### Biaxial strain in the (100) plane required for a target maximum zone-centre phonon frequency without LO shift of FeSeS (Pmn2_1)

Target: a maximum zone-centre phonon frequency without LO shift of 416.3 cm⁻¹ for FeSeS (Pmn2_1), within 4.0 cm⁻¹, set by biaxial strain in the (100) plane. Runs use PET-OMAD-S in UPET. Runs can be performed at -2.4, -1.2, 0, +1.2 and +2.4 % and at no other setting.

A first run at 0 % yields 399.3 cm⁻¹.

Too low. One run gives no direction, so a second is made at +1.2 %: 382.3 cm⁻¹.

A linear estimate from the last two runs puts the target near -1.2 %. The closest setting available is -1.2 %, which gives 417.2 cm⁻¹.

This meets the target within the tolerance, and no further runs are needed.

All runs described above, in order of execution:

```
strain (%),"max. phonon at Γ, no LO shift (cm⁻¹)"
0,399.3
1.2,382.3
-1.2,417.2
```